## Search among crystals that contain silicon for a target extinction coefficient at 193 nm

Calculations with PBEsol in VASP were made, one candidate at a time, to find which of 13 crystals that contain silicon had an extinction coefficient at 193 nm of 3.597 within 0.100. Each candidate's band gap, known from previous calculations, is shown in the table below.

| candidate | band gap (eV) |
|---|---|
| MoSiGe (P3_212) | 0.0 |
| Sr2SiGeO6 (P4/mmm) | 1.2 |
| IrSi (Pnma) | 0.0 |
| GeSiO3 (cubic perovskite) | 2.4 |
| CdCu2SiTe4 (I-4) | 0.3 |
| WSi2 (P6_222) | 0.0 |
| Ti5Si3 (P6_3/mcm) | 0.0 |
| Cu2SiSe3 (Cc) | 0.3 |
| MgSiP2 (I-42d) | 1.1 |
| RuSi2 (P4/mmm) | 0.0 |
| SiPb6O8 (F-43m) | 2.1 |
| Fe2CoSi (F-43m) | 0.0 |
| SrSiO3 (cubic perovskite) | 2.9 |

Previous results for crystals that contain silicon indicated that the extinction coefficient at 193 nm mostly fell as the band gap rose, those with a larger band gap having a lower extinction coefficient at 193 nm. The search followed this. The calculation for MgSiP2, taken first, gave 2.604. Being too low, the result pointed to a smaller band gap. MoSiGe (0.0 eV) was calculated next and gave 3.653. This was the crystal that was sought, and the search stopped after two runs.